**Which biaxial strain in the plane normal to [001] brings BN (P6_3/mmc) to the set shortest interatomic distance**

Goal: find the biaxial strain in the plane normal to [001] at which the shortest interatomic distance of BN (P6_3/mmc) reaches 1.457 Å, within 0.001 Å. Calculations with PBE+D3(BJ) in the unnamed code answer this. We can run at 0, +0.69, +1.13 and +1.16 %, nothing in between.

Starting at +1.16 %: 1.464 Å. Next run: +1.13 %, chosen because the value is too high and stretching a crystal usually moves its atoms apart. It gives 1.463 Å. The last change moved toward the target without reaching it, so +0.69 % is next and gives 1.457 Å. This is within the tolerance, so the search ends.

All runs above, in order of execution:

```
strain (%)  shortest distance (Å)
1.16                        1.464
1.13                        1.463
0.69                        1.457
```